Among 11 crystals of space group Cm, a crystal with a shear modulus of 29.7 GPa within 2.0 GPa is sought. The shear modulus is calculated for one candidate at a time, with SevenNet-l3i5 in SevenNet. Listed below is the volume per atom of every candidate, as known from earlier calculations.

| candidate | volume per atom (Å³) |
|---|---|
| NbW2Mo2 | 16.405 |
| AlGaInAs3 | 25.611 |
| Lu2AlGaO6 | 12.030 |
| Ca2Ir2SO5 | 12.656 |
| Ga4In2As5P | 25.091 |
| YScGa4N6 | 13.116 |
| Co4SiGe3 | 13.110 |
| Zn3Cd2Te3Se2 | 29.590 |
| LuAlGa2O6 | 11.785 |
| GdGa2InO6 | 13.001 |
| Na4SiGeSO5 | 15.757 |

A trend is known from earlier results for crystals of space group Cm: a larger volume per atom mostly goes with a lower shear modulus. It is applied here to guide the choice.

The first candidate is Zn3Cd2Te3Se2, with a calculated shear modulus of 16.8 GPa.

A smaller volume per atom is sought because the last value is too low. The candidate Ga4In2As5P (25.091 Å³) is taken and gives 29.7 GPa.

This crystal is therefore the one sought, and the search ends after two runs.